### Screening crystals of space group P-62m by elastic constant C12

Which of 12 crystals of space group P-62m has an elastic constant C12 of 154 GPa, within 9 GPa? We calculate the elastic constant C12 for one candidate at a time, with MACE-MPA-0 in MACE. Earlier work gives us the volume per atom for all candidates. The table collects them.

```
candidate   volume per atom (Å³)
ThCdIr                    22.562
TaPdSi                    14.952
Hf3As2S3                  20.132
Hf3Sb2S3                  22.460
Ni6BC2                     8.561
TaMo2N3                   10.300
Hf3Bi2S3                  23.823
Ti3V3Si2Ge                14.629
Hf3P2S3                   18.954
InPd5                     16.223
VFeB                       9.229
CoMoSi                    12.374
```

Earlier results for crystals of space group P-62m show that those with a larger volume per atom mostly have a lower elastic constant C12. We use this to guide the choice. The first candidate is Hf3As2S3. Its elastic constant C12 comes out as 82 GPa. Too low. Hf3P2S3 has a smaller volume per atom, 18.954 Å³. Its result is 93 GPa. The linear estimate gives a volume per atom of about 12.421 Å³. Of the crystals left, CoMoSi lies nearest, at 12.374 Å³. We get 159 GPa. This crystal meets the target. No further calculation is needed.